Goal: find which of 8 crystals of two elements has a minimum direct gap of 0.85 eV, within 0.10 eV. We calculate the minimum direct gap one candidate at a time with r2SCAN in GPAW 26.7.0. Structures come from an earlier relaxation with PBE+D3(BJ).

The mean atomic mass of each candidate is already known:

| candidate | structure | mean atomic mass (u) |
|---|---|---|
| MoS2 | R3m | 53.4 |
| As2Se3 | C2/m | 77.4 |
| HfS2 | CdI2 type | 80.9 |
| InSe | P6_3/mmc | 96.9 |
| ZrO2 | CdI2 type | 41.1 |
| WO2 | P6_3/mmc | 71.9 |
| Nb2O5 | P2_1/m | 38.0 |
| WO2 | R3m | 71.9 |

The choice is guided by earlier results for crystals of two elements, where a higher mean atomic mass mostly came with a smaller minimum direct gap.

The first run is WO2 (P6_3/mmc), giving 1.72 eV. The last result is above the target, so the search moves to a higher mean atomic mass. HfS2, with 80.9 u, gives 2.13 eV. The result for HfS2 goes against the guide, so there is more at play than mean atomic mass. We keep going. Since the value exceeds the target, the next candidate is InSe, whose mean atomic mass is higher at 96.9 u. Its result is 0.78 eV. So this crystal is the one the search was after. Done after three runs.